**A computational search of crystals of space group P4/mmm that contain oxygen for a specified elastic constant C13**

This search targets an elastic constant C13 of 24.5 GPa, within 4.0 GPa, among 14 crystals of space group P4/mmm that contain oxygen. Each candidate is calculated separately with PBEsol in the unnamed code.

Earlier calculations give the mean nearest-neighbour distance of each candidate:

| candidate | mean nearest-neighbour distance (Å) |
|---|---|
| Gd4BiSbO4 | 2.49 |
| Ba2TaInO6 | 2.17 |
| MgCu3O4 | 2.08 |
| Ca2ZrTiO6 | 2.12 |
| BaCaSn2O6 | 2.19 |
| BaSn2PbO6 | 2.21 |
| ZrTiPb2O6 | 2.15 |
| SrCaRu2O6 | 2.10 |
| SrCaSn2O6 | 2.18 |
| Ca6SiGeO2 | 2.52 |
| Ba6SiGeO2 | 2.87 |
| YBi2ClO4 | 2.38 |
| MgCo3O4 | 2.06 |
| Ti2GePbO6 | 2.09 |

For crystals of space group P4/mmm that contain oxygen, a lower elastic constant C13 has mostly been found together with a larger mean nearest-neighbour distance, and the selection relies on this.

The search begins with MgCu3O4. Its calculated elastic constant C13 is 167.6 GPa.

Since the value lies above the target, we choose Ba6SiGeO2, a crystal with a larger mean nearest-neighbour distance (2.87 Å). It returns 22.1 GPa.

This is the crystal sought, and the search ends after two runs.